## Screening crystals that contain tin for a target volume per atom

This section searches 14 crystals that contain tin for a volume per atom of 32.577 Å³, with a tolerance of 0.700 Å³. The volume per atom is calculated for each candidate in turn, with PBE in VASP 6.6.1.

The table below gives the mean atomic mass of every candidate, which is known in advance.

| candidate | structure | mean atomic mass (u) |
|---|---|---|
| Ge3SnPb2 | I-4m2 | 125.17 |
| Sr2Sn2As3Cl3 | Cm | 74.38 |
| SnPTe3 | P2_1/c | 106.50 |
| TbCoSn | Pnma | 112.19 |
| NiRuSiSn | Pmn2_1 | 76.64 |
| CsSnI2Cl | Pmmm | 108.17 |
| HoMn6Zn2Sn4 | P6/mmm | 84.63 |
| Co7Ag2Sn2Bi | P3m1 | 89.56 |
| TaV6Sn6 | P6/mmm | 92.22 |
| Sc3Mn3Sn2 | P-6m2 | 67.14 |
| Sc2GeSnTe5 | Cm | 102.14 |
| Sn6TeSe3S2 | Cm | 95.07 |
| Si9Sn | R3m | 37.15 |
| MgSnO3 | cubic perovskite | 38.20 |

Among crystals that contain tin, a higher mean atomic mass has mostly gone with a larger volume per atom in earlier results, and the search uses this as a guide. The search starts with Sc3Mn3Sn2, whose volume per atom comes out as 19.167 Å³. The value falls short of the target. Next is CsSnI2Cl, which has a higher mean atomic mass (108.17 u), and it gives 44.009 Å³. A straight line through the last two results puts the target at a mean atomic mass of about 89.29 u. Among the crystals left, Co7Ag2Sn2Bi comes nearest, at 89.56 u, and gives 14.592 Å³. Joining the last two results with a straight line points to a mean atomic mass of roughly 100.94 u. Of those left, Sc2GeSnTe5, at 102.14 u, is nearest. It gives 30.931 Å³. On a straight line through the two latest results, the target corresponds to a mean atomic mass near 103.41 u. Next is SnPTe3, the closest of those left at 106.50 u. It gives 32.443 Å³. Since the value is within the tolerance, this crystal is the answer, and no further crystals need to be checked.